Our goal here: a shortest interatomic distance of 2.509 Å for GeS2 (2H-MoS2 type), within 0.003 Å, by choosing the right pressure. All runs are done with PBE+D3(BJ) in the unnamed plane-wave code. Runs can only be done at the following settings: -2, -1, 0, 1.8, 3, 4.2, 7, 9, 15, 18, 30, 45, 50, 60, 75 and 100 GPa.

Starting at 1.8 GPa, we obtain 2.489 Å. We know that pressure usually brings the atoms closer together. With the current value too low, that points towards −1 GPa, and the run there gives 2.509 Å. That is close enough to 2.509 Å, and the search ends after two runs.